### Search over strain along [010] under uniaxial stress for a target volume per atom of Y3Sc3FeSb2 (Amm2)

Wanted is the strain along [010] under uniaxial stress at which the volume per atom of Y3Sc3FeSb2 (Amm2) comes to 24.55 Å³, give or take 0.02 Å³. The answer comes from calculations with r2SCAN in VASP 6.6.1. Runs are possible only at -1, 0, +1 and +2 %.

The search starts at 0 %. The result is 24.45 Å³.

So far the value is too low. It is known that stretching a crystal usually gives it more volume. This points to +2 % as the next setting. The result is 24.68 Å³.

By a straight line through the last two results, the target lies at about +0.9 %. The nearest setting available is +1 %. There the result is 24.56 Å³.

This is within the tolerance. The search ends.